Calculations with Tersoff in LAMMPS 22 Jul 2025 are used to determine the share of Si replaced by Ge at which Si (diamond) has a density of 4.51 g/cm³, to within 0.07 g/cm³. It should be kept in mind that the calculations were restricted to 0, 25, 62.5, 75 and 100 %.

We begin at 100 %, where the calculation yields 5.33 g/cm³. Starting from an end setting, the search obtained a value above the target, so only settings on the opposite side remain under consideration. Of these, 62.5 % is taken next and gives 4.30 g/cm³. Fitting a straight line to the last two results gives an estimate of about 70 %. The nearest available choice is 75 %, where the calculation returns 4.66 g/cm³. The search ends without a suitable setting. The target, 4.51 g/cm³, falls between the results for 62.5 % and 75 %, two adjacent settings, and neither lies within the tolerance. The nearer result is that of 75 %, at 4.66 g/cm³. Interpolating linearly between them suggests the target would be reached near 70 %.